### Screening crystals of space group P3m1 that contain nitrogen by formation energy

This memo tracks a search through 13 crystals of space group P3m1 that contain nitrogen for a formation energy of -0.84 eV/atom, within 0.05 eV/atom. Each candidate is run separately with PBE in CP2K.

We already have the volume per atom of every candidate from earlier calculations. The table sums it up.

```
candidate  volume per atom (Å³)
Ti2NbCN2                   10.2
CdSnSbN                    26.1
TiNbCN                     11.0
In6As5N                    27.5
AlGa3AsN3                  14.1
GaInN2                     14.1
HfCrCN                     10.2
Ga2InN3                    13.3
Al6AsN5                    12.7
ScGaAsN                    18.6
HfTa2NbN4                  10.9
Sc2InN3                    15.2
YGaN2                      15.2
```

Within crystals of space group P3m1 that contain nitrogen, the formation energy is mostly higher when the volume per atom is larger, based on earlier results. We lean on that here.

The first candidate is Ti2NbCN2, and its formation energy comes out at -1.35 eV/atom.

That is too low, so we move to a crystal with a larger volume per atom: Sc2InN3, at 15.2 Å³. It gives -1.10 eV/atom.

A linear estimate from the last two points lands at about 20.4 Å³ for volume per atom. The closest remaining candidate is ScGaAsN (18.6 Å³), which gives -0.89 eV/atom.

This crystal fits the requirement, which wraps up the search after three runs.